For WMoSe2S2 (R3m), the pressure is to be found at which the volume per atom equals 17.9 Å³ within 0.1 Å³. Runs are made with PBE+D3(BJ) in VASP 6.6.1. Runs are limited to the following settings: 0, 1, 2 and 3 GPa.

A first calculation is made at 0 GPa, with the result 18.5 Å³. A value that is too high has been obtained up to this point. Given that pressure lowers the volume per atom, the next run is made at 2 GPa. The result is 17.9 Å³. Agreement with the target within the tolerance is reached, and the search is closed, two runs having been made.